We look for a crystal among 13 point defects in crystals that contain selenium whose change in volume per atom is 1.88 %, within 0.10 %. The change in volume per atom is calculated with r2SCAN+D3(BJ), using VASP 6.6.1, for one candidate after the other. From earlier calculations, the candidates have the following values of distance to the site's neighbours.

```
candidate  crystal structure                      defect  mean distance to neighbours (Å)
BiSe                   P-3m1   S-doped, cell of 36 atoms                           2.7642
NbMo3Se8               P-6m2  As-doped, cell of 36 atoms                           2.5278
Ga3Se2S                 P3m1  As-doped, cell of 36 atoms                           2.3780
NbSe2                  P-6m2  Br-doped, cell of 36 atoms                           2.6807
Mo4Se5S3                  Cm   W-doped, cell of 24 atoms                           2.4988
TiSnSeS3                P3m1                    16.7% Bi                           3.0452
WMo3Se4S4                R3m  Sb-doped, cell of 24 atoms                           2.7362
ZrSnSe3S                P3m1  Sb-doped, cell of 24 atoms                           2.7409
NbW3SeS7                P3m1  Br-doped, cell of 36 atoms                           2.6333
Al2SeS                  P3m1  Br-doped, cell of 48 atoms                           2.6454
NbMoSeS3                P3m1   P-doped, cell of 24 atoms                           2.4210
BiSbTeSe2                 Cm   P-doped, cell of 30 atoms                           2.6894
NbWSe3S                 P3m1                    16.7% Bi                           2.9922
```

Earlier results for point defects in crystals that contain selenium show that those with a larger distance to the site's neighbours mostly have a larger change in volume per atom. We use this to guide the choice of the next candidate.

A first calculation for As-doped Ga3Se2S gives -0.57 %. The value falls short of the target, so we go to a larger distance to the site's neighbours. For P-doped BiSbTeSe2 (distance to the site's neighbours 2.6894 Å), the result is -1.85 %. Here the rule of thumb fails: the result for P-doped BiSbTeSe2 lies further from the target. Other things besides the distance to the site's neighbours matter, and we go on. Since the result is below the target, we look for a larger distance to the site's neighbours. TiSnSeS3 with 16.7% Bi, at 3.0452 Å, gives 4.34 %. That is too high. Moving to a smaller distance to the site's neighbours, we take Sb-doped WMo3Se4S4, whose distance to the site's neighbours is 2.7362 Å. Its result is 0.25 %. Since the result is below the target, we look for a larger distance to the site's neighbours. NbWSe3S with 16.7% Bi, at 2.9922 Å, gives 1.87 %. This result meets the tolerance, so this crystal is the one we wanted.